The aim was to find the biaxial strain in its plane at which the film height of BiSbSe3 (single layer) reached 6.74 Å, within 0.01 Å. This was determined by calculations with PET-MAD-S 1.6 in UPET. At no setting other than -2, -1, 0, +1 and +2 % was a run possible.

The search began at 0 %, where the calculation gave 6.89 Å. The value lay above the target. Since a single run gave no direction, a second was made at +1 %, giving 6.81 Å.

A straight line through the last two runs reached the target at about +1.9 %. The nearest available setting, +2 %, gave 6.74 Å. The target was reached at +2 %, where the result was 6.74 Å. In total, three runs were made.